### Which strain along [1-100] under uniaxial stress gives GaSe (P-6m2) the desired volume per atom

We seek the strain along [1-100] under uniaxial stress that brings the volume per atom of GaSe (P-6m2) to 24.426 Å³. The tolerance is 0.020 Å³. Calculations use rev-vdW-DF2 in VASP 6.6.1. Calculations are available only at -3.6, -2.4, -1.2 and 0 %.

The first run, at 0 %, gives 24.916 Å³.

So far the value is too high. The next setting is -1.2 %, chosen because stretching a crystal usually gives it more volume. It gives 24.760 Å³.

The last two runs suggest, by a straight line, about -3.8 %. The closest setting we can use is -3.6 %. It yields 24.426 Å³.

It matches the target of 24.426 Å³ within the tolerance. No further runs are needed.